**Finding a crystal with a set effective hole mass among crystals that contain gallium**

We search 9 crystals that contain gallium for an effective hole mass of 0.656 mₑ within 0.070 mₑ, calculating each candidate separately with PBEsol in VASP 6.6.1. Earlier calculations give the minimum direct gap of each candidate, listed below.

| candidate | structure | minimum direct gap (eV) |
|---|---|---|
| Y2AlGaP4 | Cm | 1.05 |
| GaAlN2 | Pca2_1 | 2.99 |
| YGaN2 | R-3m | 1.92 |
| Y2Al2GaN5 | R3m | 2.07 |
| ScGaBN3 | P-3m1 | 0.73 |
| Al4Ga4AsP7 | P3m1 | 1.19 |
| Al2GaBiO6 | Pm | 2.72 |
| GaIn2BN4 | Pm | 0.70 |
| Ga4As3P | Pc | 0.73 |

The search draws on a trend from earlier results: crystals that contain gallium with a larger minimum direct gap mostly have a larger effective hole mass. First, we calculate GaIn2BN4 and obtain 0.261 mₑ. Since the value is too low, we move to a larger minimum direct gap and calculate Al4Ga4AsP7 (1.19 eV), which yields 0.278 mₑ. Too low, so we choose YGaN2, whose minimum direct gap is larger at 1.92 eV. Its result is 0.670 mₑ. This is the crystal the search looks for, so the search stops.